We look for the biaxial strain in the (001) plane that brings the in-plane stress of Si5Sn (I-4m2) to -2.823 GPa, with a tolerance of 0.400 GPa. Each run uses PET-MAD-S 1.6 in UPET. For this task, you pick your runs from -3, -1.5, +1.5 and +3 % and from nothing else.

You start at +3 % and obtain 3.549 GPa.

The current value is too high. From physics we know that more stretching needs more tensile stress, so -1.5 % is the sensible next choice. It yields -2.001 GPa.

That step helps but falls short, so you go on to -3 %, which yields -4.207 GPa.

None of the available settings works. The results for -3 % and -1.5 % enclose the target of -2.823 GPa, and both lie outside the tolerance. Of the two, -1.5 % comes closest with -2.001 GPa. A linear estimate places the target at about -2.1 %.